Matching a wanted formation energy within crystals of four elements

Among 11 crystals of four elements, we seek one whose formation energy equals -2.12 eV/atom within 0.10 eV/atom, evaluating the candidates one after another with r2SCAN in the unnamed code.

The volume per atom of each candidate is known from earlier calculations and is listed in the following table.

```
candidate           volume per atom (Å³)
Ba2H3NO6 (P-62m)                    13.2
Sc2Al2InN5 (C2/m)                   10.5
ZrHfGe2O8 (C2/m)                    11.3
ZrHfNb2O8 (C222)                    13.7
Cu2HgSnTe4 (I-42m)                  30.3
MgVPO6 (Cm)                         11.8
AlInSbAs3 (Imm2)                    28.4
YSc5In2N8 (R3m)                     12.1
AlInAg2Te4 (I-4)                    32.4
Lu2Sc6CN (Fm-3m)                    20.2
Sr2HfSnO6 (P4/mmm)                  13.7
```

For crystals of four elements, earlier results indicate that the formation energy is mostly higher where the volume per atom is larger, and the search made use of this. We begin with YSc5In2N8, which gives -1.56 eV/atom. To bring the result down, we choose a crystal with a smaller volume per atom, ZrHfGe2O8 at 11.3 Å³, which gives -2.52 eV/atom. Since the result lies below the target, we turn to a crystal with a larger volume per atom, namely MgVPO6 (11.8 Å³), which yields -2.50 eV/atom. The guiding rule, applied to the results gathered so far, narrows the volume per atom of the wanted crystal to the range from 11.8 Å³ to 12.1 Å³. None of the candidates left to try falls within it, so the screening stops short of its aim, the nearest value being the -2.50 eV/atom found for MgVPO6.